The task was to find, by calculation with PET-OMat-S in UPET 0.3.1, the strain along [0001] under uniaxial stress at which Sc2AlInN4 (R-3m) has a uniaxial stress of −7.59 GPa within 0.70 GPa. Keep in mind that we can run it at -2, -1, +1 and +2 %, and at no other setting.

I started at −1 %, which gave −3.61 GPa.

The value so far is too high. Since more stretching needs more tensile stress, the next setting belongs on the side that corrects this, so I tried −2 %, which gives −7.16 GPa. That meets the target within the tolerance, so there was no need to go further. In all, the search used two runs.